The aim is to find the strain along [010] under uniaxial stress at which the density of WSnO5 (Cc) equals 7.216 g/cm³ to within 0.006 g/cm³. Calculations were performed with PET-OMat-S in UPET 0.3.1. Calculations are available only at -3, -2, -1 and 0 %.

A first run was made at 0 %. It gives 7.177 g/cm³. The result is too low. The side of the next step is fixed by the fact that stretching a crystal usually lowers its density, and the run at -1 % gave 7.215 g/cm³. With this result inside the tolerance, the search is complete. It required two runs.